Using PBEsol in VASP 6.6.1, we calculate the lattice parameter a of candidates from a set of 10 crystals of space group Im-3, one at a time, until one lies within 0.080 Å of 8.044 Å.

For every candidate, the mean atomic mass is known beforehand and listed here.

| candidate | mean atomic mass (u) |
|---|---|
| Cu12W | 72.80 |
| LaFe4P12 | 43.18 |
| CaTi4Cu3O12 | 30.71 |
| PdSb3 | 117.93 |
| IrBi3 | 204.79 |
| Zr4Zn3SnO12 | 43.59 |
| RhSb3 | 117.05 |
| Mg3Hf4SnO12 | 54.88 |
| IrP3 | 71.29 |
| Hf4Cd3SnO12 | 68.09 |

We can use a trend from earlier results here. For crystals of space group Im-3, those with a higher mean atomic mass mostly also have a larger lattice parameter a.

For IrBi3, the first crystal we try, the result is 9.672 Å. To bring the result down, we choose RhSb3, whose mean atomic mass of 117.05 u is lower. Its result is 9.246 Å. Too high. We pick Zr4Zn3SnO12, whose mean atomic mass is lower at 43.59 u, and obtain 7.835 Å. The last two results give a linear estimate of about 54.47 u for the mean atomic mass. Of the crystals still left, Mg3Hf4SnO12 is closest at 54.88 u. Its result is 7.781 Å. The result for Mg3Hf4SnO12 breaks the rule of thumb, a reminder that the mean atomic mass is not the only factor. The search continues. We are below the target. The next crystal, Hf4Cd3SnO12, has a higher mean atomic mass (68.09 u) and gives 7.972 Å. This is the one we were looking for, found after five runs.